# Determination of the pressure that yields a target lattice parameter a in Zr3HfSe8 (P-43m)

For Zr3HfSe8 (P-43m), the pressure is sought at which the lattice parameter a comes to 6.6031 Å, with a tolerance of 0.0030 Å. The runs are MACE-MPA-0 calculations performed in MACE. The set of settings at which runs are possible is limited to 0, 0.5, 1 and 2 GPa.

The first run, at 0.5 GPa, gives 6.6170 Å.

The current value is too high. It is known that pressure usually shortens the lattice parameters. The search therefore moves to 2 GPa, which yields 6.5769 Å.

The straight line through the two most recent results meets the target at roughly 1.02 GPa. At 1 GPa, the nearest setting that can be used, the calculation gives 6.6033 Å.

The result is within the tolerance, so the search is complete after three runs.